Finding the strain along [1-100] under uniaxial stress that gives CuAuSn2 (P-3m1) the wanted mean nearest-neighbour distance

We want to find the strain along [1-100] under uniaxial stress that brings the mean nearest-neighbour distance of CuAuSn2 (P-3m1) to 2.704 Å, within 0.001 Å. The mean nearest-neighbour distance is calculated with PBE, using VASP 6.6.1. Only the settings -4.5, -3, -1.5 and 0 % can be used for the calculations.

The first run, at -1.5 %, gives 2.714 Å. The value so far is too high. Since stretching a crystal usually moves its atoms apart, the next run moves to -3 %, which gives 2.709 Å.

From the last two runs, a linear estimate places the target near -4.5 %. The run at -4.5 %, the nearest available setting, gives 2.704 Å. This meets the tolerance, and no further runs are needed.